### Screening of crystals that contain tungsten for density

This memo describes a search among 11 crystals that contain tungsten for one with a density of 9.290 g/cm³, within 0.300 g/cm³. Candidates are calculated one by one with PBEsol in the unnamed code. Each candidate is listed below together with its known mean atomic mass.

| candidate | mean atomic mass (u) |
|---|---|
| Cs2WBr3Cl3 (R-3m) | 88.41 |
| Ti3Al2W3 (R32) | 93.64 |
| Al2W5Mo (P-4m2) | 133.64 |
| LuWO4 (Cmmm) | 70.47 |
| WO3 (P4/ncc) | 57.96 |
| TiWGe4 (P4/mmm) | 87.04 |
| ReW3 (P2/m) | 184.43 |
| WN (Cm) | 98.92 |
| Ta2W3CN4 (I4/mmm) | 98.15 |
| W2P3 (P-6m2) | 92.12 |
| Hf2WMoO10 (Cm) | 56.91 |

The selection relies on a trend seen in earlier results for crystals that contain tungsten: those with a higher mean atomic mass mostly have a higher density.

The first candidate is WO3, whose density comes out as 7.101 g/cm³. To raise the result, the next crystal has a higher mean atomic mass: TiWGe4, at 87.04 u. Its calculation gives 9.514 g/cm³. This is the crystal that was sought, and the search ends.